Which of 14 crystals that contain aluminium has a band gap of 0.703 eV, within 0.100 eV? The band gap is calculated for one candidate at a time with LDA in GPAW. Lattice and atomic positions were taken from an earlier relaxation carried out with r2SCAN.

As a guide, the mean atomic mass of each candidate, already known, is listed in the following table.

```
candidate            mean atomic mass (u)
AlGa2As3 (Imm2)                     65.20
Al5GaAs6 (Cm)                       54.51
Al4Sb3As (Amm2)                     68.52
AlBN2 (Pca2_1)                      16.45
YSc2AlInN5 (C2/m)                   39.07
GaAlAs2 (P1)                        61.64
AlGa10InSb8As4 (P1)                 88.03
Al2Ga3InN6 (R3)                     38.50
Y2ScAl8InN12 (Cm)                   30.06
Al6SbAs2P3 (Cm)                     43.87
AlGa2Sb2As (C222_1)                 80.81
Al3BAs2P2 (Pm)                      37.94
Al2Ga2AsN3 (Cm)                     38.79
ScTaNbAlO8 (Cm)                     39.48
```

A guide for the search comes from earlier results for crystals that contain aluminium. Within this group, a higher mean atomic mass mostly goes with a smaller band gap.

Candidate 1 is AlGa2Sb2As, giving 0.246 eV.

The value is too low. We move to a lower mean atomic mass and take Al4Sb3As (68.52 u), which gives 0.396 eV.

Joining the last two results by a straight line gives a mean atomic mass of roughly 43.37 u for the target. The nearest candidate left is Al6SbAs2P3 (43.87 u), and it gives 0.677 eV.

With this the search is complete. This crystal meets the target of 0.703 eV within the tolerance.